# Biaxial strain in the (100) plane required for a target mean nearest-neighbour distance in Sr2RuSnO6 (I4/m)

The question is which biaxial strain in the (100) plane brings the mean nearest-neighbour distance of Sr2RuSnO6 (I4/m) to 2.1139 Å, within 0.0009 Å. Calculations with PBEsol in the unnamed code answer it. The available settings are limited to -1.6, -0.8, 0, +0.8 and +1.6 %.

First run, at 0 %: 2.1052 Å.

Current result: too low. Because stretching a crystal usually moves its atoms apart, the search moves to +0.8 %. Result: 2.1111 Å.

Not far enough yet. Continuing in the same direction to +1.6 %: 2.1155 Å.

Result: no suitable setting. The target, 2.1139 Å, is bracketed by +0.8 % and +1.6 %, which are adjacent among the available settings. Neither is within tolerance. The nearest value, 2.1155 Å, comes from +1.6 %. Interpolating linearly gives about +1.31 %.